The question here is which share of Ni replaced by Ru sets the volume per atom of NiSi2 (fluorite) to 14.90 Å³, within 0.09 Å³, and we answer it with PBEsol calculations in the unnamed plane-wave code. Only the settings 0, 25, 50, 75 and 100 % are open to calculation.

The search begins at 50 %, where the result is 13.87 Å³. To find the direction from a value that is too low, we add a run at 0 %, which yields 13.04 Å³.

The direction is wrong. At 75 %, on the opposite side, the result is 14.32 Å³. We move further in the same direction, to 100 %, since the last step falls short. This yields 14.84 Å³. This value, 14.84 Å³ at 100 %, falls within the tolerance, so four runs suffice to reach 14.90 Å³.